The question is at which biaxial strain in the (001) plane the strain normal to the plane of NiPd2PtSi4 (Pm) reaches −1.10 %, within 0.20 %. We answer it with MACE-MPA-0 calculations in MACE 0.3.16. Only -2, -1, +1 and +2 % are possible settings for a run here.

Starting from +2 %, we obtain −1.98 %. We are too low at the moment. We know that a crystal that is stretched in a plane usually gets thinner across it. That points to +1 %, which gives −1.00 %. That is inside the tolerance. No further runs are needed. An interpolation between the runs puts the exact target, −1.10 %, near +1.10 %.